### Selection among crystals of space group P-62m by density of states near the Fermi level

A crystal with a density of states near the Fermi level of 0.19 states/eV per atom within 0.03 states/eV per atom is sought among 12 crystals of space group P-62m. The calculations, performed one candidate at a time, employ PBEsol in ABINIT.

Earlier calculations provide the volume per atom for every candidate, as summarised in the following table.

```
candidate  volume per atom (Å³)
ScHf5                     21.79
HfMoSi                    16.15
TaN                       11.19
ScNiGe                    14.98
NbMoSi                    15.12
NbN                       11.26
ScCuGe                    15.69
ScRuGe                    15.80
TaMoSi                    15.04
Pt2Si                     14.41
ScTi5                     17.64
ScRhGe                    16.07
```

Among crystals of space group P-62m, previous calculations indicate that a larger volume per atom generally accompanies a higher density of states near the Fermi level, and the selection is made accordingly.

The first candidate is TaN, with a calculated density of states near the Fermi level of 0.09 states/eV per atom.

This result is too low, so a crystal with a larger volume per atom is chosen next: NbN, with a volume per atom of 11.26 Å³. It gives 0.14 states/eV per atom.

With the result too low, Pt2Si is selected for its larger volume per atom (14.41 Å³). Its calculated value is 0.20 states/eV per atom.

With this result, the desired crystal has been found after three runs in total.